**Matching a required defect formation energy among point defects in crystals that contain nitrogen**

Here the task is to find, among 13 point defects in crystals that contain nitrogen, a crystal with a defect formation energy of 7.02 eV, within 0.30 eV. The defect formation energy is calculated in VASP 6.6.1 with PBE, candidate by candidate. For each candidate the outward shift of the neighbours is already known from earlier work of this kind and appears in the table that follows.

\begin{tabular}{lrrr}
\hline
candidate & crystal structure & defect & mean outward shift of neighbours (Å) \\
\hline
TaMoN2 & P-3m1 & Ta vacancy, cell of 35 atoms & 0.022 \\
Zr3AlN & Cmcm & Zr vacancy (15-fold site), cell of 29 atoms & 0.138 \\
Ti4Cr2CN & P-3m1 & N vacancy, cell of 31 atoms & 0.057 \\
SrMg2N2 & P-3m1 & N vacancy, cell of 29 atoms & 0.101 \\
TaNbN2 & P-6m2 & N vacancy (next to 6 Ta), cell of 31 atoms & 0.010 \\
Ga4InN5 & R3m & Ga vacancy (site 4 of 4), cell of 29 atoms & 0.262 \\
Hf7TiC4N4 & Pmm2 & C vacancy (next to 4 Hf and 2 Ti), cell of 31 atoms & 0.106 \\
GaAlN2 & P3m1 & Ga vacancy (site 1 of 2), cell of 31 atoms & 0.186 \\
ZrNbCN & P4/mmm & N-on-C antisite, cell of 32 atoms & 0.032 \\
VN & P6\_3/mmc & V vacancy (site 1 of 2), cell of 31 atoms & 0.087 \\
LiH2N & I-4 & Li vacancy (4-fold site), cell of 31 atoms & 0.138 \\
ZrTi2N3 & P-3m1 & N vacancy (next to 6 Ti), cell of 23 atoms & 0.074 \\
GdInN2 & R-3m & Gd-on-In antisite, cell of 28 atoms & 0.018 \\
\hline
\end{tabular}

Earlier results for point defects in crystals that contain nitrogen show that those with a larger outward shift of the neighbours mostly have a higher defect formation energy. This relation guides the choice among the candidates.

1. The first candidate is the V vacancy in VN, whose defect formation energy comes out as 2.11 eV.
2. The result is too low. The next candidate therefore has a larger outward shift of the neighbours: the Ga vacancy in Ga4InN5, at 0.262 Å, which gives 6.73 eV.

This crystal is therefore the one sought, and the search ends.